To find which of 16 crystals of space group P4/mmm reaches a density of 6.084 g/cm³ to within 0.300 g/cm³, candidates were calculated in turn using PBEsol as implemented in VASP. The table below gives the known mean atomic mass of every candidate.

| candidate | mean atomic mass (u) |
|---|---|
| ZnAgPt6 | 167.97 |
| Al4CoNi2Pt | 59.92 |
| ScNbC2 | 40.47 |
| AlGaRu2 | 74.71 |
| Al2FeRu | 52.72 |
| La3Al2BiO9 | 54.91 |
| BaSrLi2H6 | 24.49 |
| LaYTi2O6 | 41.95 |
| Nd2Ti2SeO5 | 54.32 |
| TaNb2Mo3 | 109.10 |
| AlCd7 | 101.73 |
| Sr2Zr3SnO9 | 47.44 |
| Ba4HfSnPb2O12 | 72.65 |
| ZnPd5Se | 96.64 |
| NaYAsBr | 66.68 |
| Mn4Al5Fe | 41.05 |

Earlier results for crystals of space group P4/mmm show that those with a higher mean atomic mass mostly have a higher density, and this trend guided the choice. For AlGaRu2, the first crystal calculated, the density is 9.347 g/cm³. The result lies above the target, and the search moves to a lower mean atomic mass. For LaYTi2O6 (41.95 u) the calculation yields 5.991 g/cm³. Its result meets the target of 6.084 g/cm³ within the tolerance, which identifies it as the crystal sought.